### Finding the share of Sr replaced by Pb that gives SrO (rock salt) the wanted volume per atom

Problem: at which share of Sr replaced by Pb does the volume per atom of SrO (rock salt) reach 17.86 Å³, to within 0.03 Å³? We answer this with SevenNet-0 calculations in SevenNet 0.13.0. Keep in mind that calculations are available only at 0, 25, 50, 75 and 100 %, so the answer has to be one of these settings.

The calculation at 0 % comes out at 17.66 Å³. A value that is too low at an extreme setting leaves only one direction open. Accordingly, 50 % was examined next, and it gave 18.04 Å³.

Fitting a straight line to the last two results suggests 26 %. Rounding to the nearest available setting, we run 25 % and get 17.84 Å³. That is within the tolerance, which ends the search after three runs.